Finding an elastic constant C11 match among crystals of space group P3m1 that contain nitrogen

Search across 12 crystals of space group P3m1 that contain nitrogen. Target elastic constant C11: 377.40 GPa ± 20.00 GPa. Each candidate is run with PET-OMat-S in UPET 0.3.1. Formation energy of the candidates, from earlier calculations:

| candidate | formation energy (eV/atom) |
|---|---|
| YScAlN3 | −1.5172 |
| HgSnN2 | 0.6745 |
| In4B4AsP3N4 | −0.1387 |
| Al3AsPN | −0.5108 |
| TaCr2CN2 | −0.4962 |
| CdGeN2 | 0.2816 |
| SnPbSbN | 0.2030 |
| Ta3VN2 | −0.8471 |
| In3AsPN | 0.0271 |
| NbMoCN | −0.3984 |
| Ga3AsPN | −0.1706 |
| ZrNb2Mo3N6 | −0.6975 |

For crystals of space group P3m1 that contain nitrogen, a higher formation energy has mostly gone with a lower elastic constant C11 in earlier results. That trend steers the selection. Starting with SnPbSbN, the elastic constant C11 comes out as 78.77 GPa. Result too low. Next candidate Ta3VN2, formation energy −0.8471 eV/atom, lower than before. Result 367.22 GPa. This crystal is the one the search was looking for.